Problem: among 12 crystals that contain niobium, find one with a formation energy within 0.040 eV/atom of -0.878 eV/atom. Method: r2SCAN+SOC, in the unnamed plane-wave code, calculating one candidate after another. For each candidate, the volume per atom is available from earlier calculations, as listed here.

```
candidate          volume per atom (Å³)
Ta2NbRuN4 (Pmm2)                  10.69
Nb3W (Fm-3m)                      17.34
TiNbSi2Ge2 (F222)                 15.14
ZrNbC2 (P-3m1)                    12.11
TaNb3C4 (Pm-3m)                   11.21
TaNbVN3 (P-6)                     10.65
Nb2W (I4/mmm)                     17.21
Nb5MoN6 (P-6m2)                   10.55
TaNbC2 (P4/mmm)                   11.17
Ti7NbC4 (R3m)                     13.46
Ti2Nb4C3 (P-3m1)                  13.75
Nb2V (I4/mmm)                     16.46
```

For crystals that contain niobium, earlier results suggest that the formation energy tends to be higher when the volume per atom is larger. We let this guide the search.

For the first candidate, Nb3W, we obtain a formation energy of -0.015 eV/atom.

The result is above the target. The next candidate should have a smaller volume per atom, so we take ZrNbC2 (12.11 Å³) and obtain -0.878 eV/atom.

The result fits the target of -0.878 eV/atom, so this is the crystal we wanted. In all, the search took two runs.